**Picking, from oxygen vacancies, a crystal with a chosen defect formation energy**

Suppose a defect formation energy of 4.63 eV is required, within 0.10 eV. Which of 14 oxygen vacancies provides it? We calculate candidates one at a time, using the unnamed code with r2SCAN+D3(BJ)-ATM.

From earlier calculations we already have the maximum shift of a host atom for every candidate:

| candidate | crystal structure | defect | max. shift of a host atom (Å) |
|---|---|---|---|
| ScAl3O6 | R3 | O vacancy (site 2 of 2), cell of 39 atoms | 0.1 |
| Mg5Zn2O7 | C2/m | O vacancy (next to 4 Mg and 2 Zn), cell of 55 atoms | 0.4 |
| Mg2ZnCdO4 | Pmm2 | O vacancy (site 1 of 4), cell of 31 atoms | 0.3 |
| Zr2HfTiSi4O16 | C2 | O vacancy (site 3 of 8), cell of 23 atoms | 0.2 |
| Sc2GaInO6 | Cm | O vacancy (next to 2 Ga), cell of 29 atoms | 0.4 |
| In2O3 | R-3c | O vacancy, cell of 39 atoms | 0.2 |
| AlGa2InO6 | R3 | O vacancy (site 1 of 2), cell of 39 atoms | 0.5 |
| Al2Ga2SnO8 | C2/m | O vacancy (site 3 of 4), cell of 38 atoms | 0.2 |
| InHO2 | Pmn2_1 | O vacancy (site 2 of 2), cell of 31 atoms | 0.1 |
| ScAlIn2O6 | P-6m2 | O vacancy (next to 3 Al), cell of 39 atoms | 0.0 |
| La2LuScO6 | Pm | O vacancy (site 1 of 6), cell of 29 atoms | 0.1 |
| Ba2IrO4 | I4/mmm | O vacancy (next to 2 Ir), cell of 34 atoms | 0.2 |
| ThHf2O6 | P-31m | O vacancy, cell of 26 atoms | 0.1 |
| Ca2VO3 | C2/m | O vacancy (next to 3 Ca and 3 V), cell of 47 atoms | 0.1 |

Since earlier results for oxygen vacancies show that a larger maximum shift of a host atom mostly comes with a lower defect formation energy, the maximum shift of a host atom serves as a guide.

Starting with the O vacancy in ScAlIn2O6, the calculation gives a defect formation energy of 6.63 eV. To bring the result down, the search picks a crystal with a larger maximum shift of a host atom: the O vacancy in Zr2HfTiSi4O16 (0.2 Å). It gives 6.13 eV. Too high, then. Next is the O vacancy in Mg5Zn2O7, whose maximum shift of a host atom of 0.4 Å is larger, and it yields 6.16 eV. For the O vacancy in Mg5Zn2O7, the outcome runs against the tendency, so maximum shift of a host atom does not account for everything. The search goes on. To bring the value down, the O vacancy in AlGa2InO6 is calculated (maximum shift of a host atom 0.5 Å, larger): 4.61 eV. The search ends with the O vacancy in AlGa2InO6 at 4.61 eV, after four runs.